Which of 10 sheets that contain silicon has a density of states near the Fermi level of 0.328 states/eV per atom, to within 0.008 states/eV per atom? We calculate the density of states near the Fermi level with LDA in CP2K, one candidate at a time.

We start from values of mean nearest-neighbour distance that were already calculated for every candidate:

```
candidate           form  mean nearest-neighbour distance (Å)
SiSnTe2S2       2 layers                                2.490
ZnSiSe3     single layer                                2.440
SiTe2           2 layers                                2.697
ZnSiTe3     single layer                                2.684
ZnSiS3      single layer                                2.284
CdSiS3      single layer                                2.397
ZnSiGe2Te2      2 layers                                2.461
Si2SnC3         2 layers                                1.806
MgSiS3      single layer                                2.353
MnSiS3      single layer                                2.285
```

For sheets that contain silicon, earlier results suggest that mean nearest-neighbour distance and density of states near the Fermi level mostly rise together. A candidate with a larger mean nearest-neighbour distance is therefore likely to have a higher density of states near the Fermi level, and we choose accordingly. Our first candidate, ZnSiGe2Te2, has a density of states near the Fermi level of 0.271 states/eV per atom. Since we are below the target, we choose a crystal with a larger mean nearest-neighbour distance. ZnSiTe3, at 2.684 Å, gives 0.356 states/eV per atom. Too high, then, and so the next candidate should have a smaller mean nearest-neighbour distance. We take SiSnTe2S2 (2.490 Å) and find 0.328 states/eV per atom. This is the crystal we were looking for, and the search ends here after three runs.